The task is to find which of 8 crystals that contain iridium has an electron mean free path at 300 K of 4.88 nm, within 0.60 nm. The electron mean free path at 300 K is calculated for one candidate at a time, with PBEsol in the unnamed code. We begin from the Fermi velocities obtained in earlier calculations, shown for each candidate in the table that follows.

| candidate | mean Fermi velocity (×10⁵ m/s) |
|---|---|
| TaIr3 (Cu3Au type) | 6.1 |
| TiAlIrW (F-43m) | 3.2 |
| TaAlIr2 (P4/mmm) | 7.1 |
| IrSn (NiAs type) | 8.0 |
| IrRu (R-3m) | 7.1 |
| Ir2P (antifluorite) | 9.9 |
| PtIrWMo (Pmmm) | 4.9 |
| Al2RhIr (P3m1) | 4.5 |

Earlier results for crystals that contain iridium show that those with a higher Fermi velocity mostly have a longer electron mean free path at 300 K, and we use this to guide the choice of the next candidate.

We start with TaAlIr2 and obtain an electron mean free path at 300 K of 18.31 nm.

That is too high, so the next candidate should have a lower Fermi velocity: TiAlIrW, with 3.2 ×10⁵ m/s, which gives 2.74 nm.

On a straight line through the last two points, the target corresponds to a Fermi velocity of about 3.7 ×10⁵ m/s. We therefore take Al2RhIr, whose Fermi velocity of 4.5 ×10⁵ m/s is the closest left, and obtain 6.29 nm.

After three runs, the search stops without finding the crystal it was meant to find. The rule behind the search and the values obtained so far place the wanted Fermi velocity between 3.2 ×10⁵ m/s and 4.5 ×10⁵ m/s, but no remaining candidate has a Fermi velocity in that range. Of the crystals computed, Al2RhIr came closest, with 6.29 nm.